Among 13 crystals that contain rhodium, the aim was to find one whose density of states near the Fermi level is 1.187 states/eV per atom, give or take 0.030 states/eV per atom. Each candidate was calculated in turn with PBE, using CP2K 2026.2. For the geometries, I used structures that had been relaxed with PBEsol beforehand.

The mean atomic mass of every candidate is already known and is listed below.

| candidate | structure | mean atomic mass (u) |
|---|---|---|
| RhO2 | rutile | 44.97 |
| MnRh | CsCl type | 78.92 |
| TiAlCoRh | P4mm | 59.17 |
| Li2GaRh | F-43m | 46.63 |
| NiCuRh | P3m1 | 75.05 |
| Rh3Mo2 | P-3m1 | 100.13 |
| Hf2VRh | P4/mmm | 127.71 |
| CoRh | R-3m | 80.92 |
| AlRh | P3m1 | 64.95 |
| Mn2Au3Rh3 | P-4m2 | 126.19 |
| Fe4Co3Rh | P4/mmm | 62.89 |
| RhRu | P-3m1 | 101.99 |
| Cu2PtRh | R3m | 106.27 |

Earlier results for crystals that contain rhodium show that those with a higher mean atomic mass mostly have a higher density of states near the Fermi level, and I used that to guide the choice.

Rh3Mo2 was calculated first and gave a density of states near the Fermi level of 1.275 states/eV per atom. Too high, so I moved to a crystal with a lower mean atomic mass, namely CoRh (80.92 u), which gave 1.208 states/eV per atom. So this is the crystal in question, and the search ended after two runs.